We look for the pressure at which BP (zinc blende) has a mean nearest-neighbour distance of 1.9342 Å, within 0.0010 Å, using PBE+D4 in CP2K 2026.2. We can run the calculations at 0, 2, 4, 6 and 8 GPa, and at no other settings.

We start at 6 GPa and obtain 1.9270 Å. The current result is too low. We know that pressure usually brings the atoms closer together, so we move to 2 GPa, and the value there is 1.9410 Å. From the last two runs, a linear estimate places the target at about 3.9 GPa. At 4 GPa, the nearest available setting, we obtain 1.9339 Å. This meets the target of 1.9342 Å within the tolerance, so no further runs are needed. In total the search took three runs.